# Finding the pressure that gives TlAuAsCl (P3m1) the wanted volume per atom

At which pressure does the volume per atom of TlAuAsCl (P3m1) reach 29.888 Å³, within 0.200 Å³? We answer this with rev-vdW-DF2 calculations in VASP. Runs are only possible at the following settings: 0, 1, 2, 3 and 4 GPa.

The search begins at 0 GPa, with a result of 31.119 Å³. It is well established that pressure lowers the volume per atom. With the current value too high, the sensible next choice is 1 GPa, and it yields 29.807 Å³. With the result inside the tolerance around the target of 29.888 Å³, the search is complete. An interpolation between the runs places the exact value of 29.888 Å³ at roughly 0.94 GPa.